The question is which of 12 crystals of space group Pmma comes within 0.04 Å of a mean nearest-neighbour distance of 2.02 Å. Calculations with PBEsol in GPAW 26.7.0 check one candidate at a time. The mean atomic mass of each candidate, known beforehand, appears below.

```
candidate  mean atomic mass (u)
Ti2SiGe                   49.11
NiCuSn2                   89.91
Si3C                      24.07
Si3Ge                     39.22
AgAuSn2                  135.56
SnPb                     162.95
IrMo                     144.09
BaSrTi2O6                 41.67
TaFePb2O6                 74.72
CoPt                     127.01
ZrTiO4                    33.85
KNaLi2Te2                 55.19
```

For crystals of space group Pmma, earlier results link a higher mean atomic mass to a larger mean nearest-neighbour distance in most cases. The search uses this to pick candidates.

The search begins with IrMo, whose mean nearest-neighbour distance is 2.70 Å. The result exceeds the target. We move to a lower mean atomic mass and pick Ti2SiGe (49.11 u), which gives 2.58 Å. Since the value is too high, we choose Si3C, whose mean atomic mass is lower at 24.07 u. Its result is 2.00 Å. That is within the tolerance, so this crystal is the one sought. The search stops here.